This section searches 11 point defects in crystals that contain aluminium for one with a defect formation energy of 0.90 eV, within 0.10 eV, calculating one candidate at a time with PET-OMat-S in UPET. Earlier calculations give the following values of maximum shift of a host atom for the candidates.

```
candidate    crystal structure                                               defect  max. shift of a host atom (Å)
Al2CdTe4                   I-4           Al vacancy (site 2 of 2), cell of 34 atoms                            0.7
AlWBi                     I4mm                          W vacancy, cell of 26 atoms                            0.2
Al3Ni2Cu                  Cmmm                  Cu-on-Ni antisite, cell of 24 atoms                            0.0
GaAlP2                    P3m1  P vacancy (next to 3 Al and 1 Ga), cell of 35 atoms                            0.2
Al2Ga2InN5                 R3m  N vacancy (next to 3 Ga and 1 In), cell of 29 atoms                            0.2
AlIr                 CsCl type                  Al-on-Ir antisite, cell of 32 atoms                            0.1
Al2Ga2InAs5                R3m          As vacancy (next to 4 Ga), cell of 29 atoms                            0.4
Al2Ga3SbAs4                R3m           Ga vacancy (site 1 of 3), cell of 29 atoms                            0.4
TiNbAl6                   C2/m                     H interstitial, cell of 25 atoms                            0.1
Ti2AlCu                   Cmmm                  Ti-on-Al antisite, cell of 32 atoms                            0.0
TiAl3                     C2/m                         Ti vacancy, cell of 23 atoms                            0.1
```

In earlier results for point defects in crystals that contain aluminium, those with a larger maximum shift of a host atom were mostly the ones with a higher defect formation energy. This is used to pick the next candidate.

A first calculation, for the N vacancy in Al2Ga2InN5, yields a defect formation energy of 2.36 eV. This is too high, so a crystal with a smaller maximum shift of a host atom comes next: the Cu-on-Ni antisite in Al3Ni2Cu, whose maximum shift of a host atom is 0.0 Å. It gives 0.91 eV. Since the result falls within the tolerance of the target, this crystal is the answer and the search ends.